Nb2Co7 (C2/m): finding the pressure that gives a wanted mean nearest-neighbour distance

This entry tracks a search for the pressure that brings the mean nearest-neighbour distance of Nb2Co7 (C2/m) to 2.3384 Å, within 0.0020 Å, using PBEsol calculations in VASP. Calculations are available only at the following settings: 0, 5, 10 and 15 GPa.

Starting from 0 GPa, the first result is 2.3656 Å.

The value so far is too high. Since pressure usually brings the atoms closer together, the next setting to try is 10 GPa, which gives 2.3391 Å.

That is close enough to the target of 2.3384 Å, and the search ends.